For ZrHfTiN3 (C2/m), the biaxial strain in the (001) plane yielding a volume per atom of 11.122 Å³ to within 0.010 Å³ is sought. PET-OMat-S calculations with UPET 0.3.1 are used for this purpose. Calculations were restricted to -0.5, 0, +0.5 and +1 %.

At +1 %, a value of 11.338 Å³ is obtained. The current value was too high. Given that stretching a crystal usually gives it more volume, a run at +0.5 % was carried out, and 11.266 Å³ was found. A straight line through the last two runs reaches the target at about -0.50 %. The nearest available setting, -0.5 %, gives 11.124 Å³. The result falls within the tolerance, and the search was terminated at this point.